At which pressure does the density of TaMoN2 (P-6m2) come to 12.231 g/cm³, within 0.010 g/cm³? The following runs with PBE in GPAW settle this. In this workflow the setting can take the values 0, 2, 4 and 6 GPa and nothing in between.

The first run, at 6 GPa, gives 12.302 g/cm³.

The next run uses 4 GPa. It was chosen because the value so far is too high and because pressure raises the density. The result is 12.232 g/cm³. The result is within the tolerance, which ends the search.